Tuning the band gap of MgZnO2 (R-3m) by biaxial strain in the (11-20) plane

Goal: find the biaxial strain in the (11-20) plane that brings the band gap of MgZnO2 (R-3m) to 2.302 eV within 0.010 eV, using PBEsol calculations in CP2K. My runs are limited to -1.5, -0.75, 0, +0.75 and +1.5 %.

My first setting was 0 %, which gives 2.257 eV. The value is below the target. With only one point I cannot tell which way to move, so I ran a second calculation at +0.75 %, which gives 2.157 eV. The change went the wrong way, so the next setting is -0.75 %, on the opposite side. It yields 2.301 eV. That is within tolerance, so I stopped there.